**The biaxial strain in the (001) plane at which NaTaO3 (cubic perovskite) reaches a target mean nearest-neighbour distance**

We sought the biaxial strain in the (001) plane at which the mean nearest-neighbour distance of NaTaO3 (cubic perovskite) reaches 2.1782 Å, within 0.0010 Å, using SevenNet-0 calculations in SevenNet. No setting other than 0, +1, +2 and +3 % is accessible to the calculations.

The initial run at 0 % resulted in 2.1562 Å. So far the result is too low. It is known that stretching a crystal usually moves its atoms apart. The search therefore moves to +1 %. There the value is 2.1630 Å. Drawing a straight line through the last two results gives about +3.2 % for the target. The closest setting available, +3 %, gave 2.1776 Å. This lies within the tolerance of the target value. No further runs are needed.